Question: which of 13 crystals that contain aluminium has an electronic permittivity of 6.4, within 0.2? We calculate the electronic permittivity with PBE+D3(BJ) in VASP 6.6.1, one candidate at a time.

Here is the band gap of each candidate, known from earlier calculations:

| candidate | structure | band gap (eV) |
|---|---|---|
| AlHO2 | Pmmn | 5.063 |
| AlGaO3 | R3m | 1.935 |
| AlBiO3 | R3m | 2.490 |
| Al2SeS | P-3m1 | 1.221 |
| Al2S3 | P-3m1 | 1.025 |
| MgAl2Se2S2 | R-3m | 2.316 |
| LiAlBr4 | Cmmm | 2.395 |
| AlAs | zinc blende | 1.442 |
| AlAs | wurtzite | 1.712 |
| Al2PBrCl2 | P2/m | 1.934 |
| AlPS4 | P222 | 2.506 |
| NbAlBr2N2 | Pm | 1.036 |
| AlHO2 | Pmn2_1 | 5.967 |

For crystals that contain aluminium, earlier results point one way: a larger band gap mostly comes with a lower electronic permittivity. The choice of candidate follows this.

1. We start with AlHO2 (Pmmn), which gives 2.9.
2. Since that is too low, we pick a crystal with a smaller band gap, namely AlPS4 at 2.506 eV. It gives 4.2.
3. Below target. Next is Al2S3, with a smaller band gap of 1.025 eV. Result: 6.3.

That matches the target of 6.4, so this crystal is the one, found after three runs.